## Crystals that contain oxygen screened by electronic permittivity

The aim was to find which of 10 crystals that contain oxygen had an electronic permittivity of 6.28, within 0.10. The electronic permittivity was calculated for one candidate at a time with r2SCAN+D4 in the unnamed plane-wave code. Before the search, the minimum direct gap of each candidate was already known from earlier calculations:

```
candidate	structure	minimum direct gap (eV)
La2O3	P-3m1	4.3
MgSiO3	Cmcm	6.1
Ga4CN2O	I-42m	2.1
ZnO2	Pa-3	3.0
SrCu2O2	I4_1/amd	2.1
KClO3	P2_1/m	5.9
Ca2CdO3	P-3m1	3.3
BiO2	C2/c	1.7
BaSrO4	Cmmm	3.1
MgO	wurtzite	4.2
```

For crystals that contain oxygen, earlier results indicated that the electronic permittivity is mostly lower where the minimum direct gap is larger. This was used to pick candidates.

The search started from MgO, which gave 2.82. The value fell short of the target, so the search moved to a smaller minimum direct gap, taking BiO2 (1.7 eV). It gave 6.30. This crystal met the target of 6.28 and was therefore the one sought.